Problem: among 10 crystals that contain sulfur, find one with a maximum zone-centre phonon frequency without LO shift within 8.00 cm⁻¹ of 426.74 cm⁻¹. Method: PET-OMat-S+D3(BJ), in UPET, calculating one candidate after another.

For each candidate, the volume per atom is available from earlier calculations, as listed here.

```
candidate,volume per atom (Å³)
WMo3Se2S6 (P-6m2),18.1
ZnCdSeS (P3m1),23.9
ZnHg2SeS2 (P3m1),24.8
Bi2SeS2 (P-3m1),32.9
TiSnS4 (Imma),21.0
W2MoSe2S4 (Cm),18.3
Sb4Te3Se2S (Cm),28.5
HgSnS3 (R-3),22.6
ZnCd3SeS3 (R3m),24.5
Zn4TeS3 (P-4m2),21.5
```

We can be guided by a trend seen before in crystals that contain sulfur: those with a larger volume per atom mostly have a lower maximum zone-centre phonon frequency without LO shift. We start with WMo3Se2S6. The calculation gives 458.86 cm⁻¹. We are above the target, so we move to TiSnS4, with a larger volume per atom of 21.0 Å³. Its result is 355.77 cm⁻¹. From a straight line through the last two results we estimate a volume per atom of 19.0 Å³. The nearest candidate left is W2MoSe2S4, with 18.3 Å³, giving 424.51 cm⁻¹. The answer is W2MoSe2S4, at 424.51 cm⁻¹, found after three runs.